Which of the crystals that contain sulfur has the wanted band gap: work so far

Using PBE+D3(BJ) in Quantum ESPRESSO 7.5, we calculate the band gap of 14 crystals that contain sulfur one at a time until we find one at 2.33 eV, within 0.09 eV. The crystal structures were relaxed beforehand with PBEsol, a different method from the one used for these values.

To guide the choice, the table gives the mean atomic mass of every candidate, which we already have.

| candidate | structure | mean atomic mass (u) |
|---|---|---|
| AlGaIn2S6 | P-6m2 | 51.9 |
| InAgTeS | R3m | 95.6 |
| Mg2Cd4Se3S3 | P3m1 | 69.3 |
| SrCaPb2S6 | I-42m | 73.4 |
| InAuS2 | P3m1 | 94.0 |
| BaS | rock salt | 84.7 |
| SiGeS4 | I-4 | 38.2 |
| Al2S3 | Cc | 30.0 |
| MgCdSeS | Pmm2 | 61.9 |
| Zn3SeS2 | P3m1 | 56.5 |
| Cs4SnTe2S2 | Cmm2 | 107.7 |
| Hg3Se2S | Imm2 | 132.0 |
| Na6SO5 | P3 | 20.8 |
| Mg4TeSeS2 | R3m | 46.0 |

We let earlier results guide the search. For crystals that contain sulfur, those with a higher mean atomic mass have mostly shown a smaller band gap.

A first run for Zn3SeS2 yields 1.62 eV.

The target lies higher, so we went to a crystal with a lower mean atomic mass: Al2S3, at 30.0 u, which gives 2.88 eV.

Drawing a straight line through the last two results, we expect the target at a mean atomic mass of roughly 41.6 u. SiGeS4, with 38.2 u, is the nearest remaining candidate and gives 2.31 eV.

That matches the target of 2.33 eV within the tolerance, and the search ends after three runs.